**Searching among crystals of three elements for a given transverse speed of sound**

Among 12 crystals of three elements, which reaches a transverse speed of sound of 1.3 km/s to within 0.1 km/s? SevenNet calculations with SevenNet-0, one candidate at a time, will tell. For all candidates, the mean atomic mass is known in advance:

```json
[
  {"candidate": "TiSiC2", "structure": "P6_3mc", "mean atomic mass (u)": 25},
  {"candidate": "Al2RhIr", "structure": "P4/mmm", "mean atomic mass (u)": 87},
  {"candidate": "Fe4Ni5Pt", "structure": "P2/m", "mean atomic mass (u)": 71},
  {"candidate": "NbRuO4", "structure": "P2_1/c", "mean atomic mass (u)": 43},
  {"candidate": "CoNiP2", "structure": "P-3m1", "mean atomic mass (u)": 45},
  {"candidate": "Co3NiPt", "structure": "P3m1", "mean atomic mass (u)": 86},
  {"candidate": "ZrSiC2", "structure": "Cm", "mean atomic mass (u)": 36},
  {"candidate": "Zn2CuO3", "structure": "P3m1", "mean atomic mass (u)": 40},
  {"candidate": "Lu2Zr2O7", "structure": "Fd-3m", "mean atomic mass (u)": 59},
  {"candidate": "Al3As2P", "structure": "Imm2", "mean atomic mass (u)": 44},
  {"candidate": "CaZn5O6", "structure": "R3", "mean atomic mass (u)": 39},
  {"candidate": "NaInSe", "structure": "P4/mmm", "mean atomic mass (u)": 72}
]
```

The mean atomic mass serves as a guide here, since earlier results for crystals of three elements show that a higher mean atomic mass mostly comes with a lower transverse speed of sound.

The calculation for CaZn5O6, the first candidate, yields 2.6 km/s. The value exceeds the target, so the next candidate has a higher mean atomic mass. NaInSe, at 72 u, gives 1.3 km/s. That is the crystal sought. Search complete after two runs.